### Finding the biaxial strain in the (001) plane at which AlIn2SbAs2 (I-4m2) reaches a chosen volume per atom

For AlIn2SbAs2 (I-4m2), we look for the biaxial strain in the (001) plane at which the volume per atom comes to 28.608 Å³, allowing a deviation of 0.040 Å³. Each run uses PBE in VASP. Calculations are available only at the following settings: -3, -2, -1 and 0 %.

Starting at −1 %, the calculation yields 29.195 Å³.

Recall that stretching a crystal usually gives it more volume. The value so far being too high, the next run takes −2 %, and the result is 28.902 Å³.

Drawing a straight line through the last two points gives an estimate of about −3.0 %. We run the nearest setting, −3 %, and get 28.598 Å³.

We have reached the target of 28.608 Å³ within the tolerance, so we stop.